### Looking through crystals of space group P4/mmm for a given volume per atom

The goal is a volume per atom of 14.17 Å³, with a tolerance of 0.40 Å³, among 14 crystals of space group P4/mmm. We work through them one by one with r2SCAN calculations in the unnamed plane-wave code. What we already know for every candidate is the mean atomic mass, listed here.

| candidate | mean atomic mass (u) |
|---|---|
| TaW2Mo | 161 |
| TiAl3Ni2 | 41 |
| Ba2InAsO6 | 56 |
| Zr2AsN | 68 |
| KSrHf2O6 | 58 |
| Al4Ni3Ru | 48 |
| TiAl2W | 71 |
| BaSrTa2O6 | 68 |
| AlCu3 | 54 |
| InCuSn2 | 104 |
| KNaTa2Se6 | 90 |
| TiNbAl5Mo | 46 |
| Ba2YCu3O8 | 49 |
| MgTiPt2 | 116 |

We can lean on what is known for crystals of space group P4/mmm. There, those with a higher mean atomic mass have mostly shown a larger volume per atom, and this guides the choice.

For the first run we take Ba2YCu3O8 and get 12.29 Å³. Since that's too low, we look for a higher mean atomic mass. For Zr2AsN the mean atomic mass is 68 u, and the result is 16.49 Å³. The linear estimate says a mean atomic mass of about 58 u. The best match left is KSrHf2O6, with 58 u, and it comes out at 14.13 Å³. That is within the tolerance, so this crystal is the one we were looking for, found after three runs.